Which of 10 crystals of two elements has an effective electron mass of 0.322 mₑ, within 0.008 mₑ? To answer this, the candidates are calculated one at a time with PBEsol+D3 in PySCF 2.15.1. Before these calculations, the structures were relaxed with PBEsol. The following table collects known values. It lists the band gap of each candidate, as found in earlier calculations.

```
candidate    structure  band gap (eV)
AlN           wurtzite            4.1
CsAu         CsCl type            0.6
B6Sb              R-3m            2.1
GaN           wurtzite            1.8
MgO          rock salt            4.5
B6P               R-3m            2.4
BaCl2         fluorite            5.4
CaS          rock salt            2.3
CsBr         CsCl type            4.5
CdTe       zinc blende            0.6
```

For crystals of two elements, a larger band gap mostly goes with a larger effective electron mass. The search uses this as a guide. The first calculation is for AlN. Its effective electron mass is 0.302 mₑ. This lies below the target. A crystal with a larger band gap is tried next: MgO, at 4.5 eV. The result is 0.328 mₑ. That matches the target. No further crystal needs to be checked.